At which pressure does the maximum zone-centre phonon frequency without LO shift of GaAlAs2 (R3m) reach 337 cm⁻¹, within 1 cm⁻¹? We answer this with GFN1-xTB calculations in tblite. Runs can be performed at 0, 0.5, 1, 1.5 and 2 GPa, but not at any intermediate setting.

The first calculation, at 0 GPa, yields 322 cm⁻¹. The first run used an end setting of the range and gave a value that is too low, so only settings on one side remain. We therefore continue with 1 GPa, which gives 332 cm⁻¹.

Fitting a straight line to the last two runs gives about 1.50 GPa. Running at 1.5 GPa, the nearest setting, yields 337 cm⁻¹. This matches the target of 337 cm⁻¹ within the tolerance, so the search ends.